To establish the strain along [0001] under uniaxial stress that gives Cr2Te3 (R-3) a volume per atom of 22.022 Å³, within 0.020 Å³, a series of LDA calculations is run in the unnamed code. Calculations are available only at 0, +1.2, +2.4 and +3.6 %.

Initially, a run is made at 0 %. It returns 21.867 Å³. So far the result is too low. It is known that stretching a crystal usually gives it more volume. The search therefore moves to +1.2 %, and the result there is 21.960 Å³.

A linear estimate from the last two runs places the target at about +2.0 %. The run is made at +2.4 %, the nearest available setting, and gives 22.058 Å³. Although 22.022 Å³ lies between the results for +1.2 % and +2.4 %, which are adjacent among the available settings, both results lie outside the tolerance. The best available setting is therefore +2.4 %, with 22.058 Å³. Linear interpolation between the two gives approximately +2.0 % as the point where the target would be met.